Among 13 films with (0001) faces, I look for one with a surface energy of 0.428 J/m², within 0.080 J/m², calculating one candidate at a time with PET-OMAD-S in UPET. The table below lists the mean nearest-neighbour distance of each candidate from earlier calculations.

| candidate | crystal structure | film | mean nearest-neighbour distance (Å) |
|---|---|---|---|
| SiO2(0001) | P3_121 | 10.9 Å | 1.60 |
| YOF(0001) | R-3m | 6.3 Å | 2.27 |
| LiAg2(0001) | P-3m1 | 6.8 Å | 2.69 |
| Fe(0001) | hcp | 7.6 Å | 2.31 |
| ScSn3(0001) | P6_3/mmc | 5.6 Å | 3.12 |
| GaInO3(0001) | R-3 | 18.8 Å | 1.99 |
| ScHf3(0001) | P6_3/mmc | 7.6 Å | 3.03 |
| TaSi2(0001) | P6_422 | 6.6 Å | 2.56 |
| BaSn3(0001) | P6_3/mmc | 5.4 Å | 3.20 |
| Pt2Si3(0001) | P6_3/mmc | 18.0 Å | 2.43 |
| Ga3Pt2(0001) | P-3m1 | 21.0 Å | 2.54 |
| Ga2InAu2(0001) | P6_3/mmc | 13.2 Å | 2.62 |
| In2Se3(0001) | R-3c | 9.4 Å | 2.71 |

Among films with (0001) faces, a larger mean nearest-neighbour distance mostly goes with a lower surface energy, according to earlier results. That guides which candidate I try. LiAg2(0001) goes first, at 0.728 J/m². Since the result lies above the target, I pick ScHf3(0001), whose mean nearest-neighbour distance is larger at 3.03 Å. It gives 1.623 J/m². Against the rule of thumb, ScHf3(0001) takes me further from the target. Clearly more than the mean nearest-neighbour distance matters. Since the result lies above the target, I pick BaSn3(0001), whose mean nearest-neighbour distance is larger at 3.20 Å. It gives 0.359 J/m². That is within the tolerance, so this is the crystal the search was for.